The task is to find which of 11 films that contain aluminium has an electron affinity of 3.869 eV, to within 0.030 eV. The electron affinity is calculated for one candidate at a time with PBEsol in VASP.

The band gap of each candidate is known from earlier calculations and is listed below.

```
candidate         crystal structure                     film  band gap (eV)
Ga3AlAs4(11-20)                P3m1                    4.0 Å           1.78
Al2SbAs(11-20)                 P3m1                    8.4 Å           1.27
AlGaCu2O4(001)                 Pnnm                    4.4 Å           0.92
AlSb(110)                         –   9 Å, Sb at the surface           0.62
AlN(11-20)                 P6_3/mmc                    9.9 Å           2.08
Al2GaP3(010)                   Imm2                   17.4 Å           1.04
Al2InSbAs2(100)                Imm2                    4.2 Å           1.43
Al5Sb3As2(11-20)                  –  11 Å, As at the surface           1.21
Al2AsP(11-20)                  P3m1                   11.8 Å           1.54
Al2GaIn2As5(010)                 Cm                    6.2 Å           0.27
AlAgO2(11-20)                  R-3m                    8.6 Å           1.48
```

In films that contain aluminium, earlier calculations show the electron affinity tending to be smaller when the band gap is larger. Candidates are chosen with this in mind.

1. The first candidate is Al2GaIn2As5(010), with an electron affinity of 4.866 eV.
2. The value exceeds the target. We therefore moved to Al2SbAs(11-20), whose band gap is larger at 1.27 eV, and obtained 3.901 eV.
3. Since the value is too high, the search moves to a larger band gap and takes Al2InSbAs2(100) (1.43 eV), which yields 3.853 eV.

That identifies the crystal sought. The search is complete after three runs.